Among 13 crystals of space group P-43m that contain tellurium, which one reaches a band gap of 1.05 eV within 0.08 eV? PBE calculations in VASP 6.6.1 test one candidate at a time.

The table gives the volume per atom of the candidates, known from earlier calculations.

\begin{tabular}{lr}
\hline
candidate & volume per atom (Å³) \\
\hline
ZnBe3Te4 & 23.93 \\
Be4TeSe3 & 18.84 \\
PdTe5 & 40.78 \\
Bi4Te3 & 39.24 \\
MgCd3Te4 & 35.83 \\
Cd3Te5 & 38.96 \\
HgTe & 29.14 \\
Mg3BeTe4 & 31.32 \\
Be3IrTe4 & 21.45 \\
Mg3CdTe4 & 34.89 \\
Cd3HgTe4 & 36.37 \\
MnBe3Te4 & 24.86 \\
LaTe4 & 39.10 \\
\hline
\end{tabular}

For crystals of space group P-43m that contain tellurium, earlier results link a larger volume per atom to a smaller band gap in most cases. The choice of the next candidate follows this trend.

For the first candidate, PdTe5, the band gap comes out as 0.00 eV.

This is too low, so the next candidate has a smaller volume per atom: Mg3BeTe4, at 31.32 Å³. It gives 2.32 eV.

A linear estimate from the last two results points to a volume per atom of about 36.50 Å³. The closest remaining candidate is Cd3HgTe4, at 36.37 Å³, which gives 0.19 eV.

By a linear estimate, the target lies at a volume per atom of about 34.33 Å³. The next candidate is Mg3CdTe4, nearest at 34.89 Å³, with a result of 1.80 eV.

The last two results, joined by a straight line, call for a volume per atom near 35.58 Å³. Among those left, MgCd3Te4 (35.83 Å³) is closest. It gives 1.01 eV.

Its result meets the target of 1.05 eV within the tolerance, and the search among the crystals ends.